Searching crystals with the half-Heusler structure for a chosen maximum zone-centre phonon frequency without LO shift

We ask which of 12 crystals with the half-Heusler structure has a maximum zone-centre phonon frequency without LO shift of 325.90 cm⁻¹, within 20.00 cm⁻¹. The maximum zone-centre phonon frequency without LO shift is calculated with PET-OMat-S in UPET, one candidate at a time.

For each candidate, the table below lists the volume per atom obtained in earlier calculations.

| candidate | volume per atom (Å³) |
|---|---|
| PbHF | 17.163 |
| LaNiSb | 24.158 |
| MnPtSn | 19.967 |
| PtIrSi | 15.279 |
| LuNiSb | 20.401 |
| MgZnSn | 22.483 |
| HfPtSn | 21.633 |
| AlCuIr | 15.330 |
| TiNiSi | 14.454 |
| AlGaCu | 16.109 |
| ZnHF | 10.259 |
| AlCoCu | 14.069 |

Among crystals with the half-Heusler structure, a larger volume per atom has mostly gone together with a lower maximum zone-centre phonon frequency without LO shift in earlier results, and the search makes use of this.

A first calculation on AlCuIr yields 270.27 cm⁻¹.

This is too low, so a crystal with a smaller volume per atom is chosen next: TiNiSi, with a volume per atom of 14.454 Å³. It gives 333.95 cm⁻¹.

That crystal meets the target within the tolerance, so the search concludes here, having taken two runs.